# Screening crystals of space group P-3m1 by density of states near the Fermi level

The aim is to find, among 9 crystals of space group P-3m1, a crystal whose density of states near the Fermi level is 0.27 states/eV per atom within 0.01 states/eV per atom. We calculate one candidate after another, using rSCAN in Quantum ESPRESSO 7.5. The crystal structures had been relaxed with r2SCAN before these calculations.

The mean atomic mass of each candidate is already known and is listed below.

| candidate | mean atomic mass (u) |
|---|---|
| WMo3N4 | 66.0 |
| Al2PN | 24.7 |
| NbMoN2 | 54.2 |
| RuMo2Si6 | 51.3 |
| Ni2RuSi6 | 43.0 |
| TaCrAlC | 68.0 |
| Ru3Mo2 | 99.0 |
| B2PN | 16.7 |
| Ir2RuSi6 | 72.7 |

Previous results for crystals of space group P-3m1 point to a simple trend, in which those with a higher mean atomic mass mostly also have a higher density of states near the Fermi level. The choice of candidates follows this trend. Starting with TaCrAlC, we get 0.41 states/eV per atom. The result is above the target, so we pick a crystal with a lower mean atomic mass. RuMo2Si6, at 51.3 u, gives 0.51 states/eV per atom. For RuMo2Si6 the result moved the wrong way, against the rule of thumb, which shows that the mean atomic mass does not settle everything. The search continues. To bring the result down, we choose Al2PN, whose mean atomic mass is lower at 24.7 u. The calculation gives 0.28 states/eV per atom. With this result inside the tolerance, the search has found its crystal after three runs.